We search 10 point defects in crystals that contain nitrogen for a change in volume per atom of 4.44 % within 0.30 %, running r2SCAN in VASP 6.6.1 on one candidate after another.

For each candidate, the distance to the site's neighbours is known from earlier calculations and appears in the following table.

```
candidate   crystal structure                      defect  mean distance to neighbours (Å)
Al5InN6                    Cm  Sn-doped, cell of 36 atoms                           2.1310
TaW2N3                  P-6m2                     16.7% O                           2.4258
Si3N4                   Fd-3m  Al-doped, cell of 28 atoms                           1.9488
HfN                 rock salt  Se-doped, cell of 32 atoms                           2.5129
ZrHfTiN3                 P3m1                     16.7% P                           2.6008
Ti8N5                   P-4m2   O-doped, cell of 26 atoms                           2.1243
Al3Ga2InN6                 Pm  As-doped, cell of 24 atoms                           2.2918
TiCrN2                 P4/mmm  Ni-doped, cell of 32 atoms                           2.1315
Si5GeN8                  R-3m   C-doped, cell of 28 atoms                           1.9313
ZrAlN2                  P-3m1                       25% C                           2.2051
```

Earlier results show a trend within point defects in crystals that contain nitrogen. A larger distance to the site's neighbours mostly comes with a larger change in volume per atom, which points to the next candidate.

The first candidate is As-doped Al3Ga2InN6, with a change in volume per atom of 6.61 %. Too high. The next choice is Ni-doped TiCrN2, with a smaller distance to the site's neighbours of 2.1315 Å, and it returns 0.03 %. A straight line through the last two results puts the target at a distance to the site's neighbours of about 2.2389 Å. The closest remaining candidate is ZrAlN2 with 25% C, at 2.2051 Å, and it gives 4.32 %. That value meets the target, which identifies this crystal and ends the search.